At which pressure does the lattice parameter a of K2NaAsCl6 (Fm-3m) come to 10.1786 Å, within 0.0200 Å? Calculations with PBE, run in SIESTA, are used to find out. Results can only be obtained for 0, 1, 2 and 4 GPa.

The initial calculation, at 0 GPa, returns 10.4099 Å. At this stage the result is too high. It is known that pressure usually shortens the lattice parameters, so the search moved to 1 GPa, which gave 10.2777 Å.

A linear estimate from the last two runs puts the target at roughly 1.7 GPa. The closest setting available is 2 GPa, and it gives 10.1704 Å. As this is within the tolerance around the target, the search ends.